## Identifying a crystal with a target band gap among crystals of four elements

We sought, among 14 crystals of four elements, a crystal with a band gap of 2.85 eV to within 0.10 eV. Candidates were calculated one after another with PBEsol using the unnamed plane-wave code.

The formation energy of each candidate, known from earlier calculations, is listed in the following table.

| candidate | structure | formation energy (eV/atom) |
|---|---|---|
| LaYSi2O7 | C2 | −3.2694 |
| Zr2Hf2SnO10 | R-3m | −3.0866 |
| Ba2NbFeO6 | P4/mmm | −2.5942 |
| SrTi2PbO6 | Pmm2 | −2.8178 |
| Mg3ZnCd2Te6 | P31m | −0.5996 |
| AlInCu2O5 | P6_3/mmc | −1.4317 |
| La2ZnPd2Sn | Pc | −0.7181 |
| Hg2SnPbS4 | Cmmm | −0.2973 |
| Nb5VCoRh | Pmm2 | −0.1576 |
| Sr2TiSnO6 | I4/m | −2.7814 |
| Cd2Ag3BiO6 | C2/m | −0.6900 |
| Y3Si5N9O | Pbcm | −1.6593 |
| ZnBe2CdTe4 | Cm | −0.3402 |
| MgCd2HgTe4 | I-4 | −0.4279 |

Earlier results establish a tendency within crystals of four elements: those with a higher formation energy mostly have a smaller band gap. The candidates were chosen with this in mind. We began with Ba2NbFeO6, for which the band gap is 0.00 eV. Since the result is too low, LaYSi2O7, whose formation energy is lower at −3.2694 eV/atom, was calculated next, giving 4.75 eV. A straight line through the two most recent results meets the target at a formation energy near −2.9993 eV/atom. The nearest remaining candidate, Zr2Hf2SnO10 with −3.0866 eV/atom, gives 2.83 eV. The result lies within the tolerance, and this crystal is therefore the one sought.